Exercise: which of 15 crystals of space group P3m1 that contain nitrogen has an elastic constant C44 of 100.22 GPa, within 4.00 GPa? The elastic constant C44 is calculated with SevenNet-l3i5 in SevenNet, one candidate at a time. Start with what is known. Earlier calculations give the following formation energies for the candidates.

```
candidate	formation energy (eV/atom)
HfTiCrN3	-1.265
CdGeN2	0.294
Ta3VCN3	-0.868
Al2In4As3N3	-0.019
ZrHfCN	-1.260
Al2Ga4As3N3	-0.219
CdSnN2	0.344
Al3AsPN	-0.546
Ga2InAs2N	0.000
TaNbN	-0.811
Y2Sc3GaN6	-1.508
TaNbVN3	-1.028
CdSiN2	-0.124
InB3N4	-0.304
ZrHfVN3	-1.468
```

Among crystals of space group P3m1 that contain nitrogen, a higher formation energy mostly goes with a lower elastic constant C44. This is known from earlier results, and it guides our choice.

First we calculate Ga2InAs2N. This gives 15.26 GPa. The value falls short of the target. Next is Y2Sc3GaN6, with a lower formation energy, namely -1.508 eV/atom. The calculation gives 98.35 GPa. This crystal meets the target of 100.22 GPa. We stop after two runs.